**Which pressure gives Sr2ZrTiO6 (I4/m) the wanted lattice parameter a**

Finding the pressure at which the lattice parameter a of Sr2ZrTiO6 (I4/m) is 5.5788 Å, within 0.0040 Å, took several PBEsol calculations in Quantum ESPRESSO 7.5, which I describe below. Bear in mind that the calculations can be set up at 0, 1.5, 3 and 6 GPa and at no other settings.

I started at 3 GPa and got 5.5682 Å. Since the value was too low and pressure usually shortens the lattice parameters, the sensible next step was 0 GPa. It gave 5.6052 Å. From a linear estimate based on the last two runs, the target should lie near 2.1 GPa, so I went to the nearest available setting, 1.5 GPa, and got 5.5864 Å. The search ended without a match. The target of 5.5788 Å lies between the results for the neighbouring settings 1.5 GPa and 3 GPa, but neither comes within the tolerance. 1.5 GPa is the closer one, giving 5.5864 Å. Interpolating linearly between the two, the target would be reached at about 2.1 GPa.